**Identifying a crystal with a specified minimum direct gap among crystals that contain aluminium**

We sought the crystal among 8 crystals that contain aluminium whose minimum direct gap is 3.5 eV, within 0.2 eV. The minimum direct gap was calculated for one candidate at a time with DD-PBE0 in VASP 6.6.1. The crystal structures had been relaxed beforehand with a different method, HSE06.

For all candidates, the mean atomic mass is known in advance, as listed below.

| candidate | mean atomic mass (u) |
|---|---|
| AlHgNO (Pmma) | 64.39 |
| AlCdAgTe3 (Cm) | 105.01 |
| LaAlO3 (R-3c) | 42.78 |
| NbAlO4 (C2/m) | 30.65 |
| Y3Sc2AlN6 (C2/m) | 38.97 |
| AlCuO2 (R-3m) | 30.63 |
| ZnAlNO (Pmc2_1) | 30.59 |
| ScAlO3 (R-3c) | 23.99 |

Among crystals that contain aluminium, a higher mean atomic mass mostly goes with a smaller minimum direct gap, according to earlier results. We use this to guide the search. For the first candidate, NbAlO4, the minimum direct gap came out as 6.3 eV. To lower the result, the next candidate needed a higher mean atomic mass. LaAlO3, with 42.78 u, gave 5.9 eV. The value was too high. The next candidate, AlHgNO, has a higher mean atomic mass of 64.39 u, and it gave 3.6 eV. It is therefore the crystal that was looked for. The search required three runs.